The task is to find which of 10 point defects in crystals that contain sulfur has a change in volume per atom of -0.46 %, within 0.07 %. For this, the change in volume per atom of one candidate after another is calculated with r2SCAN+D3(BJ), using the unnamed plane-wave code. From earlier calculations, the distance to the site's neighbours is already available for every candidate. These values are shown below.

```
candidate,crystal structure,defect,mean distance to neighbours (Å)
SnSeS,P3m1,"Br-doped, cell of 27 atoms",2.8969
NbS2,P6_3/mmc,"Se-doped, cell of 24 atoms",2.6168
Sn2SeS3,R-3m,25% Sb,2.6347
W2Mo3Se7S3,Cm,"As-doped, cell of 30 atoms",2.5299
CdS,wurtzite,"Ca-doped, cell of 36 atoms",2.6710
W2Se3S,P3m1,"P-doped, cell of 24 atoms",2.4124
Ti2Sn3Se4S6,P3m1,"As-doped, cell of 45 atoms",2.6831
MoTeS,R3m,25% As,2.5186
WMoSe2S2,P3m1,"As-doped, cell of 36 atoms",2.5201
GeS2,P4_2/nmc,"Fe-doped, cell of 24 atoms",2.2257
```

Earlier results for point defects in crystals that contain sulfur show that those with a larger distance to the site's neighbours mostly have a larger change in volume per atom. This is used to guide the choice of the next candidate.

The search is started with Ca-doped CdS. Its change in volume per atom comes out as 1.12 %. The result lies above the target. For this reason P-doped W2Se3S is taken next, as its distance to the site's neighbours is smaller (2.4124 Å). A value of -0.63 % is obtained. The result lies below the target. For this reason MoTeS with 25% As is taken next, as its distance to the site's neighbours is larger (2.5186 Å). A value of -0.48 % is obtained. The target, -0.46 %, is met within the tolerance, so the search ends with this crystal after three runs.